Crystals that contain niobium: selection by mean nearest-neighbour distance

Target: a mean nearest-neighbour distance of 2.7135 Å, within 0.0300 Å, among 12 crystals that contain niobium. Each candidate is calculated separately with MACE-MPA-0 in MACE 0.3.16. Candidates and their known mean atomic mass:

| candidate | structure | mean atomic mass (u) |
|---|---|---|
| Nb2CoCu | P4/mmm | 77.1 |
| Na2Nb2Te3O3 | R3m | 66.3 |
| ScNb | P-3m1 | 68.9 |
| LaNbO4 | P2/c | 49.3 |
| NbB2 | I4_1/amd | 38.2 |
| ZrNbGe2O8 | P-4m2 | 38.1 |
| NbO | Pm-3m | 54.5 |
| NbWC2 | Pmm2 | 75.2 |
| TiNb4VN6 | P3m1 | 46.2 |
| Nb2VCN2 | I4/mmm | 46.1 |
| TaNb3 | Fm-3m | 114.9 |
| Nb6HgSn | Pm-3 | 109.6 |

Earlier results for crystals that contain niobium show that those with a higher mean atomic mass mostly have a larger mean nearest-neighbour distance. This guides the choice of candidates. First, TaNb3 is calculated, giving 2.8739 Å. The result is too high. Nb6HgSn, with a lower mean atomic mass of 109.6 u, follows and gives 2.7296 Å. With a deviation from 2.7135 Å inside the tolerance, this crystal is the one sought.